### Strain along [100] under uniaxial stress as a means of setting the minimum direct gap of Y6ScInN8 (C2/m)

For Y6ScInN8 (C2/m), we seek the strain along [100] under uniaxial stress that brings the minimum direct gap to 0.588 eV, allowing a deviation of 0.008 eV. The values come from VASP calculations with PBEsol. Calculations are available at 0, +1.5, +3 and +4.5 % and at no other settings.

At 0 %, the starting point, the result is 0.670 eV. The first run was placed at one end of the range of settings, and its result came out too high. Only settings on one side are left to try, so the search moves to +3 %, which gives 0.607 eV. According to a straight line through the two most recent results, the target lies at about +3.9 %. Since the nearest setting available is +4.5 %, the next run is made there and gives 0.568 eV. For the target of 0.588 eV, the search ends without a match. The adjacent settings +3 % and +4.5 % fall on either side of it, neither within the tolerance. Closest is +3 %, at 0.607 eV, and a straight line between the two results meets the target near +3.7 %.